At what share of P replaced by As does the band gap of InP (zinc blende) reach 1.527 eV, within 0.060 eV? Calculations with mTASK in VASP are used to answer this. The geometries were taken from an earlier relaxation with r2SCAN. The settings open to calculation are restricted to 0, 25, 50, 75 and 100 %.

The search begins at 50 %, which gives 1.170 eV.

This is too low, and a single run cannot show which way to move, so a second run is made at 100 %. It gives 0.595 eV.

Linear estimation from the last two runs suggests 19 %. Taking the nearest available setting, 25 %, one obtains 1.487 eV.

The result meets the target within the tolerance, and the search stops here, after three runs.